### Hunting through crystals of space group Pmma for a target maximum zone-centre phonon frequency without LO shift

I had 12 crystals of space group Pmma and wanted one with a maximum zone-centre phonon frequency without LO shift of 246 cm⁻¹, give or take 30 cm⁻¹. Using SevenNet-0 in SevenNet, I calculated the maximum zone-centre phonon frequency without LO shift for one candidate after another.

Each candidate's mean atomic mass was available before the search:

| candidate | mean atomic mass (u) |
|---|---|
| InCu3O2 | 56 |
| LaZrNO2 | 55 |
| LaHfNO2 | 73 |
| SnSiO4 | 35 |
| LuYAl2O6 | 41 |
| Ni2PtRu3 | 103 |
| ZnCdSnO4 | 51 |
| CuAuSn2 | 124 |
| TaNbSi4 | 64 |
| LuScAl2O6 | 37 |
| CoNiSn2 | 89 |
| VNiMo2Si2 | 60 |

Among crystals of space group Pmma, earlier results suggest that a higher mean atomic mass mostly goes with a lower maximum zone-centre phonon frequency without LO shift. That gave me a way to choose.

1. The search opens with LaZrNO2, whose maximum zone-centre phonon frequency without LO shift turns out to be 847 cm⁻¹.
2. That is too high, so next comes a crystal with a higher mean atomic mass: Ni2PtRu3, with 103 u. It gives 239 cm⁻¹.

That value is what I was looking for, so the search ends with this crystal.